Take ZrGeSb (P4/nmm). We change its thickness of a film with (101) faces until the density of states near the Fermi level is 0.431 states/eV per atom, within 0.020 states/eV per atom. The calculations are PBEsol, done in GPAW. There are runs at 3.5, 6.9, 10.4 and 13.8 Å. Those are the only settings we can use.

Start with 3.5 Å. The value comes out at 0.781 states/eV per atom. With the extreme setting yielding an excessive value in the first run, the remaining candidates all lie on a single side. The subsequent calculation at 10.4 Å returns 0.361 states/eV per atom. The runs at 3.5 Å and 10.4 Å enclose the target. So 6.9 Å, lying between them, comes next. It gives 0.438 states/eV per atom. This meets the target 0.431 states/eV per atom within the tolerance. No more runs are needed.